The target is a mean nearest-neighbour distance of 2.184 Å for Sr2ZrHfO6 (P2_1/c), within 0.001 Å, and the variable to adjust is the biaxial strain in the (001) plane. Each run was a calculation with r2SCAN in VASP 6.6.1. Because the available runs cover just 0, +0.8, +1.6 and +2.4 %, the question can only be answered to the resolution of these settings.

Starting at 0 % gives a value of 2.173 Å.

It is known that stretching a crystal usually moves its atoms apart. As the result up to this point was too low, this pointed towards +1.6 %, which gave 2.185 Å.

With 2.185 Å at +1.6 %, the target is met, and two runs were needed altogether.